Using PBE in VASP, we look for the biaxial strain in the (001) plane at which the mean nearest-neighbour distance of YNi2B2C (I4/mmm) comes to 1.8473 Å, with a tolerance of 0.0007 Å. Our runs are limited to the settings -3, -2, -1 and 0 %.

We begin with a run at 0 %, which gives 1.8614 Å. The current value is too high, and stretching a crystal usually moves its atoms apart. The next setting is therefore -2 %. It returns 1.8522 Å. We fit a straight line to the last two runs and find the target at roughly -3.1 %. Running at -3 %, the nearest available setting, gives 1.8470 Å. This meets the target of 1.8473 Å within the tolerance, and the search finishes after three runs.

The following table summarises each run of this search in the order it takes place.

```
strain (%)  mean nearest-neighbour distance (Å)
0                                        1.8614
-2                                       1.8522
-3                                       1.8470
```